The search covers 11 crystals with the rock-salt structure. The goal is an effective electron mass of 0.283 mₑ within 0.007 mₑ, calculated for each candidate in turn with WC in FLEUR MaX-R8.1. The crystal structures were relaxed with PBEsol before these calculations. The table below lists the minimum direct gap of each candidate, taken from earlier calculations.

<table>
<tr><th>candidate</th><th>minimum direct gap (eV)</th></tr>
<tr><td>MgS</td><td>3.726</td></tr>
<tr><td>NaH</td><td>4.571</td></tr>
<tr><td>LiH</td><td>2.808</td></tr>
<tr><td>BaS</td><td>2.137</td></tr>
<tr><td>LiCl</td><td>6.345</td></tr>
<tr><td>MgSe</td><td>2.521</td></tr>
<tr><td>KCl</td><td>5.218</td></tr>
<tr><td>BaTe</td><td>1.819</td></tr>
<tr><td>PbTe</td><td>0.639</td></tr>
<tr><td>MgO</td><td>4.629</td></tr>
<tr><td>NaBr</td><td>4.082</td></tr>
</table>

Past results for crystals with the rock-salt structure guide the search. In these crystals a larger minimum direct gap mostly means a larger effective electron mass.

For MgO, the first candidate, you obtain 0.346 mₑ.

The value is too high. Next is MgS, whose minimum direct gap of 3.726 eV is smaller, and the result is 0.344 mₑ.

Too high, so you choose LiH, whose minimum direct gap is smaller at 2.808 eV. The calculation gives 0.277 mₑ.

That matches the target of 0.283 mₑ, and the search ends after three runs.